The aim was to find the pressure at which Ti3NbCo12 (Cmmm) attained a density of 8.952 g/cm³ within 0.020 g/cm³. Calculations were performed with PET-OMAD-S in UPET 0.3.1. Only the settings 0, 2.5, 5 and 10 GPa were available for the calculations.

We started at 10 GPa and obtained 9.166 g/cm³. It is known that pressure raises the density. As the current value was too high, 2.5 GPa was tried next and yielded 8.916 g/cm³. Since the target fell between the values obtained at 2.5 GPa and 10 GPa, an intermediate run at 5 GPa followed and yielded 8.998 g/cm³. No setting satisfied the tolerance. The target of 8.952 g/cm³ fell between the results for 2.5 GPa and 5 GPa, which are neighbours among the available settings. 2.5 GPa gave the nearest value, 8.916 g/cm³. A straight-line interpolation between the two results reached the target at about 3.6 GPa.